Calculations with WC in GPAW are used to search 8 crystals with the rock-salt structure for a maximum zone-centre phonon frequency without LO shift of 270 cm⁻¹, within 6 cm⁻¹. One candidate is calculated at a time.

For each candidate, the bulk modulus is already known from previous calculations and is listed below.

```
candidate  bulk modulus (GPa)
ScN                    214.48
InN                    180.36
LaTe                    62.52
LaS                     90.58
TaC                    343.04
ZnO                    189.91
PbS                     61.25
CdO                    148.40
```

Earlier results for crystals with the rock-salt structure show that those with a higher bulk modulus mostly have a higher maximum zone-centre phonon frequency without LO shift. This guides the choice of the next candidate.

1. For CdO, the first candidate, the calculated maximum zone-centre phonon frequency without LO shift is 257 cm⁻¹.
2. Since the result falls short of the target, the next candidate should have a higher bulk modulus. This is InN (180.36 GPa), which gives 274 cm⁻¹.

This is the crystal that was sought, and the search ends.